Problem: among 10 films that contain aluminium, find one with a surface energy within 0.1 J/m² of 1.1 J/m². Method: PET-OMat-S+D3(BJ), in UPET, calculating one candidate after another.

For each candidate, the mean nearest-neighbour distance is available from earlier calculations, as listed here.

| candidate | crystal structure | film | mean nearest-neighbour distance (Å) |
|---|---|---|---|
| AlGa4Sb5(11-20) | R3m | 4.4 Å | 2.6322 |
| Al2InSb2As(010) | Cm | 6.6 Å | 2.5612 |
| Sc2AlN3(001) | Immm | 18.5 Å | 2.0951 |
| Al3InSb2P2(010) | Cm | 4.2 Å | 2.4211 |
| Al4GaSb4As(010) | Cm | 8.7 Å | 2.5787 |
| Sc4AlN5(010) | Immm | 4.4 Å | 2.1109 |
| GaAlP2(11-20) | R3m | 7.7 Å | 2.3369 |
| Al2In3SbP4(010) | Cm | 4.1 Å | 2.4316 |
| Al2O3(0001) | R-3c | 8.8 Å | 1.7989 |
| AlGa2In3N6(10-10) | P31m | 5.1 Å | 1.9371 |

We can be guided by a trend seen before in films that contain aluminium: those with a larger mean nearest-neighbour distance mostly have a lower surface energy.

For the first candidate, Al2In3SbP4(010), we obtain a surface energy of 0.7 J/m².

Since the value is too low, we look for a smaller mean nearest-neighbour distance. Al3InSb2P2(010), at 2.4211 Å, gives 0.7 J/m².

Too low. We therefore choose Sc4AlN5(010), whose mean nearest-neighbour distance is smaller (2.1109 Å), and find 1.5 J/m².

From a straight line through the last two results we estimate a mean nearest-neighbour distance of 2.2660 Å. The nearest candidate left is GaAlP2(11-20), with 2.3369 Å, giving 1.1 J/m².

That matches the target of 1.1 J/m², and the search is complete.